**Finding the biaxial strain in the (001) plane that gives MgO (rock salt) its target minimum direct gap**

Goal: find the biaxial strain in the (001) plane at which the minimum direct gap of MgO (rock salt) reaches 6.73 eV, within 0.03 eV. We run HSE06@PBE calculations in GPAW. We take structures that were relaxed beforehand with PBEsol, not with the method of these calculations. We can run the calculations only at -2.4, -1.2, 0, +1.2 and +2.4 %.

We start at +2.4 % and get 6.07 eV.
The first run sits at an end of the available settings and comes out too low. That leaves settings on one side only. Next is 0 %, which gives 6.47 eV.
Drawing a straight line through the last two points puts the target near -1.6 %. At -1.2 %, the nearest option, we obtain 6.60 eV.
We fit a straight line to the last two runs, which hits the target near -2.4 %. The run at -2.4 %, closest to that, gives 6.74 eV.
The value is close enough to 6.73 eV, so the search closes after four runs.

Below, every run from this note appears in the order of execution.

| strain (%) | minimum direct gap (eV) |
|---|---|
| 2.4 | 6.07 |
| 0 | 6.47 |
| -1.2 | 6.60 |
| -2.4 | 6.74 |